For CsF (rock salt) I looked for the share of Cs replaced by Na that gives a lattice parameter a of 5.869 Å, accepting a deviation of up to 0.030 Å. The calculations were done with PBEsol in Quantum ESPRESSO 7.5. My runs are limited to 0, 25, 50, 75 and 100 %.

Starting point: 100 %, with a result of 4.645 Å. I began at one end of the available settings. The value was too low, so the only settings left to try were on one side, and I continued with 75 %. It gave 5.241 Å. From the last two runs, a linear estimate points to about 49 %, so I chose 50 % as the nearest available setting. It gives 5.561 Å.

A straight line through the last two runs reaches the target at about 26 %. The nearest available setting is 25 %, which gives 5.781 Å. Since the change went the right way but fell short, the next setting is 0 %, further along. Result: 5.945 Å. The search ends without a match. Between the neighbouring settings 0 % and 25 % the result crosses 5.869 Å, but neither run is within tolerance. I record 0 % as the closest, with 5.945 Å, and estimate by straight-line interpolation that 5.869 Å would be reached at about 12 %.

All runs from the steps above appear below in chronological order.

```
share replaced (%)  a (Å)
100                 4.645
75                  5.241
50                  5.561
25                  5.781
0                   5.945
```